# Setting the lattice parameter a of Cu3Au (Cu3Au type) through the pressure

Which pressure gives Cu3Au (Cu3Au type) a lattice parameter a of 3.668 Å, within 0.003 Å? Runs with EAM in LAMMPS settle the question. Calculations are available only at the following settings: 0, 4, 8, 12 and 16 GPa.

The run at 0 GPa comes first and gives 3.735 Å. Because pressure usually shortens the lattice parameters and the value so far is too high, 8 GPa is the setting to try next. It gives 3.694 Å.

A linear estimate from the last two runs points to about 13.1 GPa. The closest setting available is 12 GPa, which gives 3.677 Å. The change was in the right direction but too small. Going on to 16 GPa gives 3.661 Å. Between the adjacent settings 12 GPa and 16 GPa the result passes through 3.668 Å, but neither setting gives a value within the tolerance. The best available choice is 16 GPa, at 3.661 Å. The target would be reached at about 14.2 GPa on a straight line between the two results.

The runs described above are listed below in the order in which they were made.

| pressure (GPa) | a (Å) |
|---|---|
| 0 | 3.735 |
| 8 | 3.694 |
| 12 | 3.677 |
| 16 | 3.661 |